**Selecting among crystals of space group Pmm2 by their densities of states near the Fermi level**

Using VASP at the PBEsol level, I search 11 crystals of space group Pmm2 for a density of states near the Fermi level of 1.449 states/eV per atom, with a tolerance of 0.030 states/eV per atom, calculating one candidate at a time. Earlier calculations give the volume per atom for each candidate, as summarised below.

```
candidate,volume per atom (Å³)
Co6NiRu,10.74
Mn2Co3Ni3,10.40
Nb2RuWC4,10.58
MnFeNi3Pt3,12.72
Fe2Sb2P3Cl3,19.67
Ta3NbSi4,15.63
In4AsN3,18.02
Si3Ge2SnC2,16.27
ZrV2SnH2,12.02
CuAg5Sn2,17.49
Ir5Re3,14.20
```

Since earlier results for crystals of space group Pmm2 mostly pair a larger volume per atom with a lower density of states near the Fermi level, I use the volume per atom to pick which candidate to try. The first candidate is Ta3NbSi4, for which I obtain 0.359 states/eV per atom. Since the value is too low, the next candidate should have a smaller volume per atom. I take Mn2Co3Ni3 (10.40 Å³), which yields 1.431 states/eV per atom. This crystal is the one sought, as its value is close enough to 1.449 states/eV per atom to meet the tolerance.